We searched for the strain along the line at right angles to a shortest lattice vector under uniaxial stress that gave MoSe2 (single layer) a minimum direct gap of 1.49 eV, within 0.01 eV. The calculations used PBE in ABINIT 10.8.3. The answer had to come from runs at -1.2, 0, +1.2 and +2.4 %. Those were the only settings allowed.

The search began at +1.2 %, which gave 1.40 eV. The result fell short. We needed a second point, so we ran at +2.4 %. The value was 1.36 eV. A straight line through the last two runs reached the target at about −1.5 %. The nearest available setting was −1.2 %. It gave 1.49 eV. The target of 1.49 eV was met at −1.2 %, with 1.49 eV. That took three runs.